The runs below search 10 crystals that contain germanium for one with a maximum zone-centre phonon frequency without LO shift of 592.16 cm⁻¹, within 20.00 cm⁻¹. Candidates are taken in turn, and each is calculated with PBEsol in CP2K 2026.2.

Values of the mean nearest-neighbour distance for all candidates, taken from earlier calculations, appear in the following table.

```
candidate,mean nearest-neighbour distance (Å)
Cu2GeSe2S (Imm2),2.32
PtGeTeSe (P4/mmm),2.77
Ge3PbSe8 (Cmmm),2.60
Ge3C (P3m1),2.16
SiGe9 (I-4m2),2.47
CaGeS2 (R-3m),2.76
GePbTeS (R3m),2.88
SiGeSnO6 (P2),1.70
ZnGeN2 (R3m),1.89
CuGeTeSe (P4/mmm),2.73
```

In earlier results for crystals that contain germanium, a lower maximum zone-centre phonon frequency without LO shift mostly appears together with a larger mean nearest-neighbour distance, and the search used this relation to decide which candidates to calculate.

The search starts with Cu2GeSe2S, whose maximum zone-centre phonon frequency without LO shift comes out at 301.38 cm⁻¹. That result is too low, so the next candidate is a crystal with a smaller mean nearest-neighbour distance: Ge3C, whose mean nearest-neighbour distance is 2.16 Å. It gives 581.38 cm⁻¹. This crystal is the one that was looked for, and the search stopped here.